We calculate the minimum direct gap of 10 crystals of space group Pmn2_1 one by one with rev-vdW-DF2 in CP2K until one reaches 0.82 eV within 0.05 eV.

The table shows the mean nearest-neighbour distance of every candidate, taken from earlier calculations.

```
candidate,mean nearest-neighbour distance (Å)
RuAsP,2.3595
Sn2SeS,2.7482
CaSe4S,2.4543
CdSe4S,2.4080
GeSnSe2,2.7120
GeSnTe2,2.9117
SrSiS2F2,2.0197
Mo2SeS3,2.4438
Ga2AsP,2.4076
SiSnS2F2,2.0167
```

For crystals of space group Pmn2_1, earlier results show that the minimum direct gap mostly falls as the mean nearest-neighbour distance rises, with a larger mean nearest-neighbour distance giving a smaller minimum direct gap. This steers the search.

The first candidate is CaSe4S, and its minimum direct gap comes out at 0.38 eV.

We are below the target and move to a smaller mean nearest-neighbour distance: RuAsP, at 2.3595 Å, yields 0.82 eV.

This is the crystal in question, and the search ends after two runs.